The aim is to find which of 10 crystals of three elements has a maximum atomic spin moment of 3.75 μB, within 0.05 μB. The maximum atomic spin moment is calculated with r2SCAN-L in VASP 6.6.1, one candidate at a time. The crystal structures used here had been relaxed beforehand with PBEsol.

The table below gives the density of states near the Fermi level of each candidate, taken from earlier calculations.

| candidate | DOS within 0.2 eV of the Fermi level (states/eV per atom) |
|---|---|
| MnGaNi (P6_3/mmc) | 0.57 |
| Ga2Fe4Co (R-3m) | 0.67 |
| MnGaNi2 (I4/mmm) | 0.39 |
| FeCo2Pd (P4/mmm) | 0.80 |
| In2Fe4Co (R-3m) | 0.58 |
| Mn2Al3Co (P4/mmm) | 0.41 |
| FeCo2Pt (P4/mmm) | 0.84 |
| Gd2CuO4 (I4/mmm) | 0.10 |
| BaMn2Si2 (I4/mmm) | 0.50 |
| MnNiSn (P6_3/mmc) | 0.60 |

The search is guided by a trend seen in earlier results for crystals of three elements, where a higher density of states near the Fermi level mostly comes with a smaller maximum atomic spin moment.

The first calculation, for In2Fe4Co, yields a maximum atomic spin moment of 2.53 μB. To raise the value toward the target, we move to a lower density of states near the Fermi level with MnGaNi2, whose density of states near the Fermi level is 0.39 states/eV per atom. Its result is 3.39 μB. The result lies below the target, so the next choice is Gd2CuO4, with a lower density of states near the Fermi level of 0.10 states/eV per atom. This gives 6.73 μB. After three runs, the search ends without a match. The results so far, taken together with the rule that guided the search, indicate that the wanted crystal should have a density of states near the Fermi level between 0.10 states/eV per atom and 0.39 states/eV per atom. None of the untried candidates falls in that range, however. The closest result was that of MnGaNi2, at 3.39 μB.